# Value of the biaxial strain in the (100) plane for a chosen density in SnPb7Se4S4 (Cmmm)

Which biaxial strain in the (100) plane gives SnPb7Se4S4 (Cmmm) a density of 7.438 g/cm³, within 0.010 g/cm³? Runs with PBE in CP2K settle the question. Calculations are available only at the following settings: -1.5, -1, -0.5 and 0 %.

The first run, at 0 %, gives 7.366 g/cm³. Because stretching a crystal usually lowers its density and the value so far is too low, -1 % is the setting to try next. It gives 7.465 g/cm³. A straight line through the two latest runs gives about -0.73 %. Rounded to the nearest setting, -0.5 %, the run yields 7.415 g/cm³. Neither -1 % nor -0.5 % gives a result within the tolerance, although the target of 7.438 g/cm³ lies between their results and no setting exists between them. The closer of the two is -0.5 %, with 7.415 g/cm³. Linear interpolation puts the target near -0.73 %.